Using VASP 6.6.1 with PBEsol, runs at several values of the pressure are made until the change in volume per atom of CuPt (R-3m) is within 0.40 % of -2.90 %. Runs are available only at the following settings: 5, 10, 15 and 20 GPa.

At 15 GPa, the starting point, the result is -5.51 %. The value is below the target, and a single run cannot tell the direction. A second run at 20 GPa gives -6.99 %. From a straight line through the two latest results, the target should be reached at roughly 6.2 GPa. At 5 GPa, the nearest setting available, the result is -2.05 %. The target sits between what 5 GPa and 15 GPa give, so the run at 10 GPa comes next and yields -3.87 %. The search ends without a match. Settings 5 GPa and 10 GPa are neighbours, and the target of -2.90 % falls between their results, yet both miss the tolerance. The nearer one is 5 GPa, which gives -2.05 %. Drawing a straight line between the two results puts -2.90 % at roughly 7.3 GPa.

For reference, here are all the runs described above, in the order they were carried out.

| pressure (GPa) | change in volume (%) |
|---|---|
| 15 | -5.51 |
| 20 | -6.99 |
| 5 | -2.05 |
| 10 | -3.87 |